**Uniaxial strain along z as a means to set the energy above the undeformed crystal of SnO2 (rutile)**

The question is at which uniaxial strain along z the energy above the undeformed crystal of SnO2 (rutile) reaches 7.9 meV/atom, within 0.6 meV/atom. Calculations with PBE in the unnamed plane-wave code answer it. Values can be obtained at +0.6, +1.2, +1.8, +2.4 and +3 %, but not in between.

Starting at +1.2 %, the value is 2.1 meV/atom. So far the value is too low. It is known that the energy rises as the crystal is deformed further. The search therefore moves to +1.8 %, which gives 4.6 meV/atom. The value moved toward the target but did not reach it. So the next run is at +2.4 %, further along. It gives 8.0 meV/atom. This is within the tolerance. The search ends here.